For ZnGeO2 (C2/m), the pressure was varied to bring the lattice parameter b to 4.226 Å, within 0.002 Å. Each run was a rev-vdW-DF2 calculation in VASP. Runs were possible only at the settings 0, 1.5, 3, 4.5 and 6 GPa, so the calculations were limited to these values.

I started at 4.5 GPa, which gave 4.236 Å.
At this point the value was too high. From physics, pressure usually shortens the lattice parameters. Following this, 6 GPa was run next and gave 4.226 Å.
The result was within the tolerance, and the search ended here after two runs.